## Finding the pressure that gives PdTe2 (CdI2 type) a chosen mean nearest-neighbour distance

Suppose we need the mean nearest-neighbour distance of PdTe2 (CdI2 type) to be 2.688 Å, within 0.002 Å. We find the pressure that achieves this by calculating with r2SCAN in GPAW 26.7.0 at one setting after another. Keep in mind that the search is limited to the settings 0, 2, 4, 6 and 8 GPa, because runs can only be carried out at these.

To start, we try 0 GPa, which gives 2.717 Å. The result so far is too high. Since pressure usually brings the atoms closer together, the next setting should lie on the side that corrects this, so we ran 2 GPa, which gave 2.705 Å. A linear estimate from the last two runs puts the target at roughly 4.8 GPa. The nearest setting available is 4 GPa, and the run there yields 2.693 Å. Since the last step helped but did not reach the target, we take 8 GPa, further along, and get 2.671 Å. The results at 4 GPa and 8 GPa bracket the target. A run at 6 GPa, between the two, gives 2.682 Å. The target of 2.688 Å falls between the results of the neighbouring settings 4 GPa and 6 GPa. Because neither result is within the tolerance and there is nothing in between to try, the search ends here. The closest result, 2.693 Å, comes from 4 GPa. A straight-line estimate between the two gives about 4.9 GPa.